## Finding which of the crystals that contain aluminium reach a wanted band gap

This section asks which of 13 crystals that contain aluminium reaches a band gap of 6.38 eV, to within 0.30 eV. Candidates are calculated one by one with HSE06 in VASP. Before these calculations, all structures were relaxed with r2SCAN.

The mean atomic mass of each candidate is already known and listed below.

| candidate | mean atomic mass (u) |
|---|---|
| Al2Cu (antifluorite) | 39.2 |
| V2AlGaO8 (P-1) | 27.2 |
| AlGaIn2Sb3As (Amm2) | 95.8 |
| Al2O3 (Cmcm) | 20.4 |
| Ti3Al (P6_3/mmc) | 42.6 |
| AlB2SbP2 (P3m1) | 38.7 |
| AlP (WC type) | 29.0 |
| Al5GaSb6 (P-4m2) | 77.9 |
| InAlSb2 (Pmn2_1) | 96.3 |
| AlGa2Sb3 (P3m1) | 88.6 |
| Al3GaIn2Sb2As4 (C2) | 77.0 |
| LiAlO2 (P4_12_12) | 16.5 |
| Al4C3 (R-3m) | 20.6 |

Earlier results for crystals that contain aluminium show that those with a higher mean atomic mass mostly have a smaller band gap. This guides the choice of candidates. The first calculation is for Al3GaIn2Sb2As4. It yields a band gap of 1.02 eV. A result that is too low calls for a lower mean atomic mass. The candidate Al2O3 has 20.4 u. It yields 6.51 eV. With this result, the target of 6.38 eV is met within the tolerance. The crystal sought has thus been found.